The work function of TaC (rock salt) as a function of thickness of a film with (110) faces, with a search for a target value

Here I determine, with optB88-vdW calculations in VASP, the thickness of a film with (110) faces at which TaC (rock salt) has a work function of 4.507 eV within 0.009 eV. The calculations start from structures previously relaxed with PBEsol. I could only run the calculations at 4.7, 6.3, 7.9 and 9.4 Å.

At 9.4 Å, the first result is 4.317 eV. The first run uses the setting at one end of the range and gives a value that is too low. Only settings on one side remain, so 7.9 Å comes next. It gives 4.360 eV. The last step went the right way but not far enough, so I go on to 4.7 Å. It gives 4.508 eV. That is close enough to 4.507 eV: 4.7 Å gives 4.508 eV. I needed three runs.